VASP 6.6.1 calculations with PBE guide the search. The target is a density of 5.25 g/cm³ for NbVO4 (Cmmm), within 0.01 g/cm³. We vary the biaxial strain in the (100) plane. The runs exist for -1, -0.5, 0, +0.5 and +1 %, and for no other settings.

We begin with 0 %. This gives 5.16 g/cm³.

Here stretching a crystal usually lowers its density. Our result is too low, so -0.5 % is the sensible next step. It yields 5.20 g/cm³.

The linear estimate from the last two runs is about -1.12 %. The nearest setting we can use is -1 %. The result is 5.24 g/cm³.

This lies within the tolerance of the target, so the search ends.